Of 12 films with (10-10) faces, we looked for one with a surface energy of 0.54 J/m² to within 0.08 J/m², calculating the surface energy with PET-OMat-S in UPET for one candidate at a time.

From earlier calculations, the candidates had the following values of mean nearest-neighbour distance:

```
candidate          crystal structure    film  mean nearest-neighbour distance (Å)
Ta2N(10-10)                CdI2 type  13.4 Å                                 2.15
Ni(10-10)                        hcp  17.2 Å                                 2.45
NiPt(10-10)                     R-3m   6.2 Å                                 2.53
Au(10-10)                        hcp   5.0 Å                                 2.84
Ta2V3Si(10-10)              P6_3/mmc   4.2 Å                                 2.51
Zr3CN2(10-10)                  P-3m1   8.5 Å                                 2.16
Sr4Se3S(10-10)                  R-3m   6.3 Å                                 2.93
Ga5InAs3P3(10-10)               P31m   6.0 Å                                 2.40
Ni2Ge(10-10)                P6_3/mmc   3.4 Å                                 2.37
CoNi2Si6(10-10)                P-3m1   6.6 Å                                 2.29
Zr2CN(10-10)                    R-3m   4.7 Å                                 2.11
NiPd5(10-10)                   P-3m1   7.2 Å                                 2.62
```

The choice was guided by earlier results for films with (10-10) faces: a larger mean nearest-neighbour distance mostly went with a lower surface energy. The first candidate was Ta2N(10-10), with a surface energy of 2.69 J/m². Since the result was too high, we chose Au(10-10), with a larger mean nearest-neighbour distance of 2.84 Å. It gave 0.58 J/m². That matched the target of 0.54 J/m², so the search stopped after two runs.